# Tuning the lattice parameter a of BaO (NiAs type) by share of O replaced by Br

Task: find the share of O replaced by Br at which the lattice parameter a of BaO (NiAs type) reaches 3.8487 Å, within 0.0020 Å. Calculations with MACE-MPA-0+D3(BJ) in MACE. Runs are available only at 0, 2.78, 4.17 and 6.25 %.

The first calculation, at 6.25 %, gives 3.8725 Å.

Result of the first run is above the target. That run already sat at the limit of the range, so the search can only move one way. 2.78 % gives 3.8497 Å.

That meets the tolerance. No further runs needed.